We search 9 aluminium-doped crystals that contain selenium for a maximum gap near the Fermi level of 0.76 eV, within 0.03 eV. One candidate is calculated at a time, with PBE in GPAW 26.7.0.

Below is the change in volume per atom for each candidate. These values come from earlier calculations.

| candidate | crystal structure | defect | change in volume (%) |
|---|---|---|---|
| Cd3SeS2 | P3m1 | Al-doped, cell of 36 atoms | -0.276 |
| ZnBeTeSe | P3m1 | Al-doped, cell of 36 atoms | 2.417 |
| ZnCdSeS | Pmm2 | Al-doped, cell of 32 atoms | -0.077 |
| ScSnSe2I | I-4m2 | Al-doped, cell of 25 atoms | -3.633 |
| Cd2HgSeS2 | P3m1 | Al-doped, cell of 24 atoms | -1.015 |
| Zn2SeS | P6_3mc | Al-doped, cell of 32 atoms | 1.570 |
| CdSe | wurtzite | Al-doped, cell of 36 atoms | -0.207 |
| ZnSe | zinc blende | Al-doped, cell of 32 atoms | 1.776 |
| Zn6SeS5 | P3m1 | Al-doped, cell of 36 atoms | 1.515 |

In earlier results for aluminium-doped crystals that contain selenium, the change in volume per atom and the maximum gap near the Fermi level mostly rise together. A larger change in volume per atom points to a larger maximum gap near the Fermi level. This guides the search.

We start with Al-doped Zn2SeS. It gives 1.30 eV. This is too high. So a crystal with a smaller change in volume per atom is next: Al-doped Cd2HgSeS2, with -1.015 %. It gives 0.41 eV. A straight line through the last two results points to a change in volume per atom of about 0.002 %. So Al-doped ZnCdSeS, with -0.077 %, is next. This gives 0.92 eV. A linear estimate from the last two results gives a change in volume per atom of about -0.371 %. The closest remaining candidate is Al-doped Cd3SeS2, at -0.276 %. The result is 0.86 eV. No crystal was found. The change in volume per atom of the wanted crystal is expected to lie between -1.015 % and -0.276 %, given the results and the rule that guided the search. None of the remaining candidates falls there. The nearest value came from Al-doped Cd3SeS2: 0.86 eV. The search used four runs in total.